### Tuning the volume per atom of LaZn (CsCl type) through the biaxial strain in the (110) plane

The question addressed by these PBEsol calculations in the unnamed plane-wave code is at which biaxial strain in the (110) plane the volume per atom of LaZn (CsCl type) equals 25.128 Å³, within a tolerance of 0.030 Å³. Runs can be performed at -1.5, -1, -0.5 and 0 %, and at no settings in between.

We start at −1 %, where the calculation yields 24.766 Å³. At this point the result is too low. It is known that stretching a crystal usually gives it more volume. This points the search toward −0.5 %, where the value is 24.936 Å³.

From the last two runs, a linear estimate puts the target at about +0.06 %. The closest setting available is 0 %, and there the result is 25.110 Å³. This meets the target of 25.128 Å³ within the tolerance, so the search stops after three runs.